Here I determine the strain along the line at right angles to a shortest lattice vector under uniaxial stress at which ZrSnSe3S (single layer) reaches a mean nearest-neighbour distance of 2.6171 Å, within 0.0020 Å, by calculation with r2SCAN in VASP 6.6.1. For the calculations, I am limited to -1, 0, +1 and +2 %.

At 0 % I obtain 2.6110 Å.

Since the result is too low and a single run shows no direction, I add a run at +2 %. It yields 2.5765 Å.

Since the last step went the wrong way, I reverse and calculate at -1 %. The result is 2.6176 Å.

This satisfies the tolerance, so no further run is needed.